The question is at which pressure the minimum optical phonon frequency of BaMoO3 (cubic perovskite) reaches 148 cm⁻¹, within 1 cm⁻¹. Calculations with r2SCAN in VASP 6.6.1 are used to answer it. Runs can be carried out at 0, 2, 4 and 6 GPa, and at no other setting.

The first setting tried is 4 GPa. It gives 151 cm⁻¹. This value is too high. One run does not show which way to move, so a second run is made at 6 GPa. It gives 154 cm⁻¹. A linear estimate based on the two most recent runs gives about 2.0 GPa. The nearest setting available is 2 GPa, and the result there is 148 cm⁻¹. The target of 148 cm⁻¹ is thus met within the tolerance. The search ends after three runs.